Calculations with LDA in SIESTA 5.4.2 are used to identify, among 11 crystals that contain platinum, a crystal with a minimum direct gap of 1.2 eV, within 0.1 eV. Candidates are taken one at a time.

The volume per atom of each candidate, known from earlier calculations, is listed in the following table.

| candidate | volume per atom (Å³) |
|---|---|
| ZrPtSe2S2 (P2/m) | 20.81 |
| PtSnSe2S2 (P2/m) | 21.33 |
| Li8PtO6 (R-3) | 8.14 |
| PtS (P4_2/mmc) | 18.03 |
| TiPtGe (half-Heusler) | 17.02 |
| HfPtGe (half-Heusler) | 18.57 |
| ScPtSb (half-Heusler) | 20.64 |
| CaPtO3 (Cmcm) | 10.99 |
| PtSn3S8 (C2/m) | 20.56 |
| PtS2 (P6_3mc) | 17.80 |
| Ti4PdPt3Ge4 (P-43m) | 16.94 |

The choice was guided by a trend found in earlier results for crystals that contain platinum: where the volume per atom is larger, the minimum direct gap is mostly smaller. Starting with PtSnSe2S2, the calculated value is 0.5 eV. Since the result is too low, Ti4PdPt3Ge4 is chosen next for its smaller volume per atom of 16.94 Å³. Its calculated value is 0.9 eV. To raise the result, a candidate with a smaller volume per atom is selected: CaPtO3 (10.99 Å³), giving 1.2 eV. As the result lies within the tolerance, the search ended with this crystal.